### Finding the share of Cd replaced by Zn at which CdTe (zinc blende) reaches a target longitudinal speed of sound

This section seeks the share of Cd replaced by Zn that brings the longitudinal speed of sound of CdTe (zinc blende) to 3.398 km/s, within 0.020 km/s. The calculations are done with PBEsol in VASP 6.6.1. Only the settings 0, 25, 50, 75 and 100 % were available for the runs.

At 25 %, the first run yields 3.348 km/s. One run does not reveal in which direction a higher value lies, so a second run is made at 0 %. The result is 3.210 km/s.

Going the other way, the next run is at 50 % and gives 3.466 km/s. Neither of the adjacent settings 25 % and 50 % meets the tolerance, although the target of 3.398 km/s lies between their results. The closest result belongs to 25 %, with 3.348 km/s. A linear estimate between the two puts the crossing at roughly 36 %.

The table below lists all runs described above, in the order in which they were carried out.

| share replaced (%) | longitudinal speed of sound (km/s) |
|---|---|
| 25 | 3.348 |
| 0 | 3.210 |
| 50 | 3.466 |